### The Fermi velocity of FePt (P4/mmm) as we varied the biaxial strain in the (001) plane

We used VASP with PBEsol to work out which biaxial strain in the (001) plane gave FePt (P4/mmm) a Fermi velocity of 5.105 ×10⁵ m/s, allowing 0.010 ×10⁵ m/s either way. Only the settings 0, +0.5, +1 and +1.5 % are admissible for the calculations.

We opened with a run at 0 %. It returned 5.147 ×10⁵ m/s. That first run, at the outermost setting, gave a value that was too high. Nothing lay past it, so we went the other way to +0.5 %, and the result was 5.074 ×10⁵ m/s. In the end no setting worked. The target of 5.105 ×10⁵ m/s lay between the results for 0 % and +0.5 %, which were neighbours, but neither result fell within the tolerance. The closer one was +0.5 %, with 5.074 ×10⁵ m/s. A straight line between the two results reached the target at about +0.29 %.